Calculations with r2SCAN+rVV10 in the unnamed code were run on one candidate at a time to find which of 8 crystals that contain indium had a minimum direct gap of 0.233 eV, within 0.030 eV.

Earlier calculations had already given mean nearest-neighbour distance for every candidate. These values are listed below.

\begin{tabular}{lr}
\hline
candidate & mean nearest-neighbour distance (Å) \\
\hline
Al3GaInAs5 (R3m) & 2.4630 \\
In4As3P (Amm2) & 2.5936 \\
InP (wurtzite) & 2.5467 \\
In8Te2Se3S3 (P3m1) & 2.6512 \\
AlGa4In3Sb8 (Pm) & 2.6745 \\
GaInN2 (P3m1) & 1.9895 \\
GaInAs2 (Amm2) & 2.4990 \\
Al3GaInP5 (R3m) & 2.3762 \\
\hline
\end{tabular}

For crystals that contain indium, earlier results indicated that minimum direct gap mostly fell as mean nearest-neighbour distance rose, with a larger mean nearest-neighbour distance giving a smaller minimum direct gap. Candidates were chosen accordingly.

Starting with GaInAs2, the result was 0.393 eV.

To bring the value down toward the target, InP was taken next for its larger mean nearest-neighbour distance of 2.5467 Å. The result was 1.129 eV.

Contrary to the rule of thumb, InP moved the result away from the target. This showed that mean nearest-neighbour distance alone did not decide the outcome, and the search went on. Being too high, the value called for a crystal with a larger mean nearest-neighbour distance. AlGa4In3Sb8, at 2.6745 Å, was chosen and gave 0.237 eV.

With a result within the tolerance around the target of 0.233 eV, this crystal was taken as the match after three runs.